**Adjusting biaxial strain in the (001) plane to reach a target density in AlGa4P5 (Cm)**

This search looks for the biaxial strain in the (001) plane that brings the density of AlGa4P5 (Cm) to 3.58 g/cm³ within 0.01 g/cm³. All runs use PBE in VASP. The available settings are -1, 0, +1 and +2 %, and runs at settings in between are not possible.

Starting at 0 %, the calculation gives 3.67 g/cm³. So far the result is too high. It is known that stretching a crystal usually lowers its density. Following this, the search moves to +1 % and obtains 3.62 g/cm³. The linear estimate through the last two points is about +1.8 %. At +2 %, the nearest setting available, the result is 3.58 g/cm³. With this result inside the tolerance, no further runs are needed.

Listed here, in the order they were made, are all the runs covered in this report.

| strain (%) | density (g/cm³) |
|---|---|
| 0 | 3.67 |
| 1 | 3.62 |
| 2 | 3.58 |